### Finding the biaxial strain in the (001) plane that gives Si (diamond) a chosen maximum zone-centre phonon frequency without LO shift

The task is to find the biaxial strain in the (001) plane at which Si (diamond) has a maximum zone-centre phonon frequency without LO shift of 520.07 cm⁻¹, within 1.00 cm⁻¹, using PET-OMAD-S in UPET. The choice is limited to -2.4, -1.6, -0.8 and 0 %, since runs are possible only there.

Starting at -0.8 %, the value is 513.55 cm⁻¹.

Too low, but a single run gives no direction. A second run at -1.6 % gives 519.86 cm⁻¹. That lies close enough to the target of 520.07 cm⁻¹, and the search stops here.